This section searches 12 crystals that contain aluminium for a minimum direct gap of 4.7 eV, with a tolerance of 0.2 eV. Each candidate is calculated in turn with RPBE using VASP. Earlier calculations provide the formation energy for all candidates. These values are collected below.

```
candidate           formation energy (eV/atom)
Al2O3 (R-3)                              -2.76
Al2O3 (R3m)                              -2.74
Al2SeS (Pmn2_1)                          -0.70
AlP (zinc blende)                        -0.63
LaScAl2O6 (R32)                          -3.00
Al2O3 (C2/m)                             -2.82
Al2GaInSb4 (P-4m2)                       -0.17
AlBN2 (P3m1)                             -0.78
BaTiAl2O6 (I-42m)                        -2.48
LaLuAl2O6 (R32)                          -3.08
TiAl2PbO6 (I-42m)                        -2.17
AlFe2BiO6 (R3)                           -1.46
```

Within crystals that contain aluminium, earlier results link a higher formation energy to a smaller value of minimum direct gap in most cases. The candidates are chosen accordingly.

The first candidate is Al2GaInSb4, with a minimum direct gap of 0.2 eV. Too low a value calls for a lower formation energy, so Al2O3 (C2/m) (-2.82 eV/atom) follows. It gives 4.7 eV. This crystal matches the target 4.7 eV, so the search stops here after two runs.